The volume per atom of TaNbGaCo3 (P-6m2) and the strain along [0001] under uniaxial stress needed to hit the target

The question was what strain along [0001] under uniaxial stress brings the volume per atom of TaNbGaCo3 (P-6m2) to 13.28 Å³, give or take 0.01 Å³. I searched for the answer with PET-OMat-S in UPET. I can't choose the setting freely. The runs can be done at -2.4, -1.6, -0.8 and 0 % and at no other values.

I started at -2.4 % and got 13.17 Å³. The last result was too low, and since stretching a crystal usually gives it more volume, -0.8 % was the sensible next setting. That run gave 13.24 Å³. Following a straight line through the last two results, I expected the target near +0.11 %. So I tried 0 %, the nearest setting, and got 13.28 Å³. This meets the target of 13.28 Å³ within the tolerance, and I ended the search after three runs.